### Selection of a crystal by density from crystals of space group R-3m

Target: a density of 6.035 g/cm³, within 0.300 g/cm³, among 9 crystals of space group R-3m. Each candidate is calculated in turn with r2SCAN in VASP.

The candidates, with their known mean atomic mass:

```
candidate	mean atomic mass (u)
CsMgBr3	79
InAlN2	42
MgCd4O5	55
AlSi2	28
YPt3B	137
AlRu	64
ZnCN2	26
HfNi3	89
Nb2CrMo3	88
```

In crystals of space group R-3m, earlier results link a higher mean atomic mass mostly to a higher density. This trend guides which candidate comes next. The search begins with MgCd4O5, at 7.424 g/cm³. To lower the result, InAlN2 is chosen for its lower mean atomic mass of 42 u. It gives 6.751 g/cm³. Linear estimation from the last two results suggests a mean atomic mass near 28 u. Among the remaining crystals, AlSi2 with 28 u is closest and gives 2.652 g/cm³. After three runs, the search ends without a match. The results so far and the rule guiding the search place the wanted mean atomic mass between 28 u and 42 u, and no untried candidate falls in that range. The closest result was that of InAlN2, at 6.751 g/cm³.